r2SCAN calculations in VASP 6.6.1 are used to find the pressure at which the change in volume per atom of Ti2PdPtSi4 (Pm) equals −3.0 % to within 0.2 %. Runs are available at 2.5, 5, 7.5 and 10 GPa and at no other settings.

We begin at 10 GPa and obtain −5.8 %. With the starting setting at the edge of what is available and its result below the target, the search can only proceed in one direction. It moves to 5 GPa, where the calculation returns −3.1 %. The result is close enough to the target of −3.0 %, and no further runs are needed.